### Looking among crystals of four elements for a given transverse speed of sound

The question is which of 9 crystals of four elements has a transverse speed of sound of 4.6 km/s, within 0.1 km/s. We calculate the transverse speed of sound one candidate at a time, with rigid-ion Morse in LAMMPS 22 Jul 2025. Before choosing, we list the volume per atom of each candidate, which earlier calculations have already provided.

```json
[
  {"candidate": "TiSiSn2O8 (P-1)", "volume per atom (Å³)": 10.6},
  {"candidate": "Ti2GeSnO8 (P-1)", "volume per atom (Å³)": 10.5},
  {"candidate": "Ba2ZrSnO6 (Fm-3m)", "volume per atom (Å³)": 14.4},
  {"candidate": "Li4SiGeO6 (Cm)", "volume per atom (Å³)": 10.5},
  {"candidate": "Mg2TiSiO6 (R-3)", "volume per atom (Å³)": 9.9},
  {"candidate": "SrCaZr2O6 (Imm2)", "volume per atom (Å³)": 13.6},
  {"candidate": "BaCaZr2O6 (Fm-3m)", "volume per atom (Å³)": 14.4},
  {"candidate": "ZrSi2GeO8 (P-1)", "volume per atom (Å³)": 9.6},
  {"candidate": "SiGe2SnO8 (C2/m)", "volume per atom (Å³)": 9.7}
]
```

Earlier results for crystals of four elements show that those with a larger volume per atom mostly have a lower transverse speed of sound, and this guides the choice.

Our first choice is SiGe2SnO8. The result is 4.9 km/s. Since the value is too high, we pick a candidate with a larger volume per atom. That is TiSiSn2O8, at 10.6 Å³, which yields 4.6 km/s. This is the crystal we were looking for, and the search ends here.